# Determination of the share of Mg replaced by Sr at which MgSe (rock salt) attains a specified volume per atom

This entry documents a search for the share of Mg replaced by Sr at which MgSe (rock salt) attains a volume per atom of 26.7 Å³ (tolerance 0.5 Å³), using rev-vdW-DF2 in CP2K. The search is restricted to the computed settings, namely 0, 25, 50, 75 and 100 %.

The first run, at 25 %, gives 24.4 Å³. This is below the target. Since one run does not show which direction to take, a second run is made at 75 %, giving 29.1 Å³. A linear estimate from the last two results places the target near 49 %. The closest setting, 50 %, gives 27.0 Å³. With this result the target of 26.7 Å³ is met within the tolerance, and the search ends.